The search covers 10 crystals that contain tin. The target is a volume per atom of 31.83 Å³ with a tolerance of 0.50 Å³, and each candidate is calculated singly with PET-MAD-S 1.6 in UPET.

The mean atomic mass of each candidate needs no new calculation. It is given in the table below.

```
candidate         mean atomic mass (u)
Sn2Sb2Te3S2 (Cm)                   103
Na2AuSn (F-43m)                     90
Si7Sn (Cm)                          39
WSnO5 (I4mm)                        55
V3Sn (Pm-3n)                        68
Ge2SnS3 (P-3m1)                     60
SnPbC2 (P3m1)                       87
Si2Ge3Sn (P3m1)                     65
Ge3Sn2Te5 (C2/m)                   109
Zr2GeSn (P3m1)                      93
```

In crystals that contain tin, the volume per atom has mostly increased with the mean atomic mass in earlier results. The search relies on this tendency when choosing candidates. V3Sn is calculated first. The result is 14.96 Å³. This result is too low. A crystal with a higher mean atomic mass is taken next. This is Sn2Sb2Te3S2, with a mean atomic mass of 103 u, and it gives 31.92 Å³. With this result the sought crystal is found. The search is complete.